## Crystals that contain aluminium: selection by minimum direct gap

Which of 11 crystals that contain aluminium has a minimum direct gap of 1.691 eV, within 0.100 eV? To answer this, the minimum direct gap is calculated for one candidate at a time with MS2 in GPAW.

For each candidate, the mean nearest-neighbour distance is known from earlier calculations and is given here.

| candidate | structure | mean nearest-neighbour distance (Å) |
|---|---|---|
| InAlSb2 | P3m1 | 2.707 |
| TaAlPt | half-Heusler | 2.602 |
| AlGaB2N4 | Amm2 | 1.695 |
| Al4CN2O | I-42m | 1.911 |
| Y2ScAlO6 | P-6m2 | 2.014 |
| GaAlP2 | R3m | 2.371 |
| AlIn3P4 | P-43m | 2.448 |
| AlCuNF | P3m1 | 1.844 |
| AlSiP | P3m1 | 2.335 |
| AlIn2P3 | I-4m2 | 2.465 |
| Al3InAs4 | P-43m | 2.486 |

For crystals that contain aluminium, earlier results indicate that the minimum direct gap is mostly smaller where the mean nearest-neighbour distance is larger. This trend guides the choice.

As a starting point, Al4CN2O is calculated, giving a minimum direct gap of 2.809 eV.

The value is above the target. Moving to a larger mean nearest-neighbour distance, the search turns to AlSiP (2.335 Å), which gives 2.435 eV.

Since the result exceeds the target, the next candidate is TaAlPt, with a larger mean nearest-neighbour distance of 2.602 Å. Its result is 0.577 eV.

According to a linear estimate from the last two results, the target corresponds to a mean nearest-neighbour distance of about 2.442 Å. The nearest remaining candidate is AlIn3P4, at 2.448 Å, which yields 1.707 eV.

Since its value falls within the tolerance, this crystal is the one sought.